# Tuning the lattice parameter a of Sc2SeS2 (I-4m2) through the pressure

Using SIESTA 5.4.2 and WC, we look for the pressure at which the calculated lattice parameter a of Sc2SeS2 (I-4m2) equals 3.8257 Å, allowing a deviation of 0.0070 Å. Keep in mind that runs are available only at 0, 1.5, 3 and 6 GPa, so the answer has to be one of these values.

The first calculation, at 3 GPa, yields 3.7757 Å. Our current result is too low, and we know that pressure usually shortens the lattice parameters. This tells us which side of the range to search, and the next run, with 0 GPa, gives 3.8398 Å.

Since the results at 0 GPa and 3 GPa bracket the target, the next run is at 1.5 GPa, in between, and gives 3.8058 Å. Although the target of 3.8257 Å lies between the results for 0 GPa and 1.5 GPa, which are neighbours among the available settings, neither result is close enough to count. The best we can report is 0 GPa, giving 3.8398 Å. Interpolating linearly between the two results suggests that the target would be reached at about 0.6 GPa.

Taken together, the calculations above make up the following list of runs, given in chronological order.

```
pressure (GPa)   a (Å)
3               3.7757
0               3.8398
1.5             3.8058
```